In this exercise, the pressure is varied until the lattice parameter a of Cs2AgBiBr6 (Fm-3m) lies within 0.0200 Å of 10.7862 Å. The lattice parameter a is calculated with PBEsol in VASP. The settings that can be run are 0, 1, 2 and 4 GPa, and nothing in between.

We start at 0 GPa and obtain 11.1877 Å. So far the result is too high, and it is known that pressure usually shortens the lattice parameters. The search therefore continues with 2 GPa and obtains 10.9581 Å. From a linear estimate based on the last two runs, the target lies near 3.5 GPa. The closest setting we can use is 4 GPa, giving 10.7843 Å. With this, the result is within the tolerance and we stop after three runs.